# Locating a wanted elastic constant C11 among crystals that contain silicon

Which of 13 crystals that contain silicon has an elastic constant C11 of 444.8 GPa, within 10.0 GPa? The elastic constant C11 is calculated with PBEsol in SIESTA 5.4.2, one candidate at a time. The table below collects the formation energy of the candidates, as found in earlier calculations.

<table>
<tr><th>candidate</th><th>structure</th><th>formation energy (eV/atom)</th></tr>
<tr><td>SiC</td><td>zinc blende</td><td>-0.26</td></tr>
<tr><td>WSi2</td><td>I4/mmm</td><td>-0.45</td></tr>
<tr><td>Si2Ge3Sn3</td><td>P3m1</td><td>0.09</td></tr>
<tr><td>Ga2SiSe</td><td>I-42d</td><td>-0.24</td></tr>
<tr><td>Nb2SiN</td><td>P4/mmm</td><td>-0.36</td></tr>
<tr><td>HfCoSi</td><td>half-Heusler</td><td>-0.61</td></tr>
<tr><td>LiCuSi</td><td>P-62m</td><td>-0.10</td></tr>
<tr><td>Hf2SiN4</td><td>spinel</td><td>-1.60</td></tr>
<tr><td>SiGeSn2</td><td>P3m1</td><td>0.18</td></tr>
<tr><td>Si3Ge</td><td>R3m</td><td>0.01</td></tr>
<tr><td>LaZnSi</td><td>P6_3/mmc</td><td>-0.68</td></tr>
<tr><td>TiNiSi</td><td>half-Heusler</td><td>-0.82</td></tr>
<tr><td>ZrSi</td><td>rock salt</td><td>-0.77</td></tr>
</table>

Since earlier results for crystals that contain silicon show that those with a higher formation energy mostly have a lower elastic constant C11, the formation energy of each candidate offered a guide to where its elastic constant C11 would lie.

The search starts with SiC, which gives an elastic constant C11 of 385.8 GPa. This is too low, so a crystal with a lower formation energy is next: WSi2, whose formation energy is -0.45 eV/atom. It gives 435.9 GPa. This is the crystal sought, since its result meets the target of 444.8 GPa.